One by one, 9 crystals that contain lead are calculated with PBEsol in Elk 10.4.9, with the goal of finding a Fermi velocity of 11.7 ×10⁵ m/s within 0.3 ×10⁵ m/s. The crystal structures entering these calculations had been relaxed with PBE in a prior step. For every candidate, the mean atomic mass is known in advance and is given in the following table.

| candidate | structure | mean atomic mass (u) |
|---|---|---|
| Ge3Pb | P3m1 | 106.3 |
| SnPb | I-4m2 | 163.0 |
| GeSn2Pb | Pmm2 | 129.3 |
| Si3Pb | P3m1 | 72.9 |
| SnPb | NiAs type | 163.0 |
| SrPbP | P-6m2 | 108.6 |
| SnPb | R-3m | 163.0 |
| ZnPbSbP | Pmm2 | 106.3 |
| LiPb | CsCl type | 107.1 |

The choice of candidates is guided by earlier results for crystals that contain lead, in which a higher mean atomic mass usually came with a higher Fermi velocity. A first calculation on SrPbP yields 6.5 ×10⁵ m/s. Being below the target, this result leads us to SnPb (I-4m2), which has a higher mean atomic mass of 163.0 u. The calculation returns 11.5 ×10⁵ m/s. The search thus ends with this crystal, which matches the target of 11.7 ×10⁵ m/s within the tolerance. In total it took two runs.